### Selecting a crystal from crystals of space group R-3m by its formation energy

Among 13 crystals of space group R-3m, I look for one whose formation energy is −2.15 eV/atom within 0.10 eV/atom. Each candidate gets its own PBE+U calculation in VASP.

I start from the known mean atomic mass of the candidates, listed here.

| candidate | mean atomic mass (u) |
|---|---|
| BaNb2V2O11 | 38 |
| Co2Sn3O8 | 46 |
| SrMn4O8 | 33 |
| K2V3TlF12 | 37 |
| CsK2Ni3F9 | 37 |
| K2MnB2O6 | 23 |
| CaGd2Tl2Cu13 | 88 |
| Rb2Fe3SnF12 | 38 |
| Li5Cr4CoO10 | 23 |
| Eu3Pd7C2 | 102 |
| EuFe6Co6C6 | 48 |
| Gd2Mn17C3 | 58 |
| SmGd2Rh9 | 116 |

I choose the next candidate using a trend seen earlier for crystals of space group R-3m: where the mean atomic mass is higher, the formation energy is mostly higher as well. The first candidate is Co2Sn3O8, with a formation energy of −1.44 eV/atom. The result is above the target. Next is SrMn4O8, with a lower mean atomic mass of 33 u, which gives −2.14 eV/atom. This crystal meets the target, and I end the search.